**Si3Ge (R3m): finding the biaxial strain in the (0001) plane that gives the wanted volume per atom**

Here we look for a biaxial strain in the (0001) plane that brings the volume per atom of Si3Ge (R3m) to 20.85 Å³. The tolerance is 0.05 Å³. The runs use PBEsol in VASP. The calculations can be done at -1.5, -0.75, 0, +0.75 and +1.5 %. No other settings are available.

Our first setting is 0 %. It gives 20.64 Å³.
With the value too low, we look to what we know: stretching a crystal usually gives it more volume. This points to +1.5 %, which gives 21.13 Å³.
The linear estimate from the last two runs is about +0.64 %. The nearest setting is +0.75 %. There we get 20.88 Å³.
Good, that is within the tolerance. No more runs are needed.